This search addresses the biaxial strain in the (0001) plane at which SrMg2N2 (P-3m1) attains a band gap of 1.72 eV (tolerance 0.01 eV), using Quantum ESPRESSO at the PBEsol level. No settings other than -0.8, 0, +0.8 and +1.6 % were available for the calculations.

An initial run at 0 % yields 1.84 eV. A value above the target is obtained, so a second point is required to establish the trend. At +0.8 %, 1.78 eV results. Linear estimation based on the last two runs gives a setting of about +1.60 %. The run at +1.6 %, the closest available, results in 1.72 eV. The target of 1.72 eV is thus met within the tolerance, and no further runs were required.

The following table gives all runs described above, in the sequence in which they were carried out.

```json
[
  {"strain (%)": 0, "band gap (eV)": 1.84},
  {"strain (%)": 0.8, "band gap (eV)": 1.78},
  {"strain (%)": 1.6, "band gap (eV)": 1.72}
]
```